For K2GeSnCl6 (P4/mmm), the goal is a lattice parameter a of 5.123 Å within 0.010 Å, and PBEsol calculations in SIESTA 5.4.2 are used to find the pressure that achieves it. Runs were possible at 0, 2, 4, 6 and 8 GPa and at no other settings, which limits the question to these points.

The first run, at 0 GPa, gives 5.305 Å.

The value so far was too high. Because pressure usually shortens the lattice parameters, the next run used 4 GPa, which gave 5.129 Å. The value is therefore acceptable, and the search concludes after two runs in total.